Strain along [100] under uniaxial stress as a control on the volume per atom of LaMnRuSi2 (I-4m2)

The task was to find the strain along [100] under uniaxial stress that brought the volume per atom of LaMnRuSi2 (I-4m2) to 17.016 Å³, within 0.010 Å³. Calculations were done with PBEsol in SIESTA. The available runs covered -1.5, 0, +1.5 and +3 % and no other settings.

The first run, at 0 %, gave 17.112 Å³. -1.5 % came next and gave 17.020 Å³. It was chosen because the value had been too high and stretching a crystal usually gives it more volume. It was within the tolerance, so the search stopped there.